This search looks among 15 crystals of space group P2/m for one whose net spin moment per atom is 1.77 μB within 0.08 μB, calculating candidates one by one with SCAN in VASP. All structures had previously been relaxed with PBEsol, a different method from the one used for the properties.

For each candidate, the density of states near the Fermi level has already been calculated, and these values are collected in the following table.

| candidate | DOS within 0.2 eV of the Fermi level (states/eV per atom) |
|---|---|
| Co2CuAg | 0.5 |
| Fe2NiIr | 0.9 |
| FeNiPt2 | 0.6 |
| MnFe2Ni | 1.0 |
| NbCrMo2N4 | 0.5 |
| Fe2NiPt | 0.8 |
| FeCo2Ni | 0.7 |
| Fe2NiRu | 0.9 |
| Fe3WSb4 | 0.6 |
| Cr2CuS4 | 0.4 |
| Fe5Co2Ni3 | 0.7 |
| Mn3WSb4 | 0.5 |
| Cd2FeAgO4 | 0.1 |
| ZrTi2CrN4 | 0.5 |
| Cr3WSb4 | 0.5 |

The choice of candidates was guided by earlier results for crystals of space group P2/m, in which a higher density of states near the Fermi level mostly came with a larger net spin moment per atom.

Starting with Cr3WSb4, the calculated net spin moment per atom is 1.08 μB.

The result is below the target, so FeCo2Ni, with a higher density of states near the Fermi level of 0.7 states/eV per atom, is calculated next and gives 1.74 μB.

Its value matches the target of 1.77 μB within the tolerance, so this crystal is the one the search was looking for.